### Searching crystals that contain indium for a target maximum zone-centre phonon frequency without LO shift

We search 11 crystals that contain indium for a maximum zone-centre phonon frequency without LO shift of 316 cm⁻¹ within 20 cm⁻¹, running SevenNet-l3i5 in SevenNet 0.13.0 for one candidate after another. The mean atomic mass of each candidate is already known:

<table>
<tr><th>candidate</th><th>structure</th><th>mean atomic mass (u)</th></tr>
<tr><td>Ga3InAs2N2</td><td>Pm</td><td>63</td></tr>
<tr><td>Ga4InN5</td><td>Imm2</td><td>46</td></tr>
<tr><td>In2NiPdSn4</td><td>P-3m1</td><td>109</td></tr>
<tr><td>AlInCu2S4</td><td>P-3m1</td><td>50</td></tr>
<tr><td>InCd2N</td><td>R-3m</td><td>88</td></tr>
<tr><td>Mn3In2Re3C2</td><td>P4mm</td><td>98</td></tr>
<tr><td>InAgSe</td><td>P4/mmm</td><td>101</td></tr>
<tr><td>CaAl2In2</td><td>Imm2</td><td>65</td></tr>
<tr><td>TaIn2Ni</td><td>I4/mmm</td><td>117</td></tr>
<tr><td>ZnIn2S4</td><td>I-4</td><td>60</td></tr>
<tr><td>ScIn2Cu3O6</td><td>C2/m</td><td>47</td></tr>
</table>

The choice of candidate follows a trend seen in earlier results for crystals that contain indium: a higher mean atomic mass mostly comes with a lower maximum zone-centre phonon frequency without LO shift.

Starting with InAgSe, we obtain a maximum zone-centre phonon frequency without LO shift of 145 cm⁻¹. Below the target, so the search turns to a lower mean atomic mass. InCd2N, at 88 u, yields 307 cm⁻¹. With this result, the sought crystal is found and the search is complete.